We have 10 crystals that contain oxygen. We want one with a band gap of 3.343 eV, give or take 0.200 eV. Each candidate is calculated separately with WC in SIESTA.

Before we start, let us look at what is known. Earlier calculations provide the formation energy of each candidate. The table lists them.

```
candidate         structure  formation energy (eV/atom)
YAgO2                 P-6m2                      -2.121
ZrGeO4                P-4m2                      -2.425
MgZnSn2O4              Cmmm                      -1.344
La2ScAlO6              C2/m                      -3.605
PbTiO3     cubic perovskite                      -2.490
CaZnSO                 Pmm2                      -1.622
BaHfO2F2                R3m                      -3.619
Ba2LiRuO6             Fm-3m                      -2.105
HgSO4                 F-43m                      -0.762
BaHf2PbO6            P4/mmm                      -3.215
```

Earlier work on crystals that contain oxygen gives us a hint. If the formation energy is higher, the band gap is mostly smaller. We follow this hint when choosing. Our first choice is YAgO2. For it we obtain 0.000 eV. The result is below what we want. We turn to BaHfO2F2, which has a lower formation energy of -3.619 eV/atom. Its calculation gives 4.603 eV. A straight line through the last two results puts the target at a formation energy of about -3.209 eV/atom. Of the remaining candidates, BaHf2PbO6 comes nearest (-3.215 eV/atom), and it gives 3.357 eV. Here we have found the crystal we were looking for. No more candidates need checking.